## Matching a wanted band gap within crystals that contain aluminium: a computational search

We search 11 crystals that contain aluminium for one with a band gap of 3.7 eV (to within 0.1 eV), calculating candidates one by one with r2SCAN in VASP. The table below lists the formation energy for every candidate, taken from earlier calculations.

```
candidate              formation energy (eV/atom)
AlIn2Sb2As (P3m1)                         -0.2982
Li2AlGaTe2Se2 (P1)                        -0.9760
Mo2AlC (P6_3/mmc)                         -0.2036
YAlIn2N4 (Cmmm)                           -0.7315
Mg3Al2SnO8 (Cm)                           -2.8832
CsAlBr2Cl2 (R3m)                          -1.4121
AlGaBiAs (I2_12_12_1)                     -0.2419
Al2CdS2O2 (Imma)                          -1.7265
LuAlGa2S6 (R3)                            -1.1581
AlGaO3 (I4/mcm)                           -2.2616
AlCu4 (I4/m)                              -0.1583
```

We are guided by a trend from earlier results for crystals that contain aluminium: a higher formation energy mostly comes with a smaller band gap.

The first result, for YAlIn2N4, is 0.9 eV. Since the value falls short, we try AlGaO3, whose formation energy is lower at -2.2616 eV/atom. It gives 1.1 eV. The value is too low, and Mg3Al2SnO8, having a lower formation energy of -2.8832 eV/atom, is therefore examined. It gives 3.7 eV. That matches the target of 3.7 eV, so this is the crystal sought.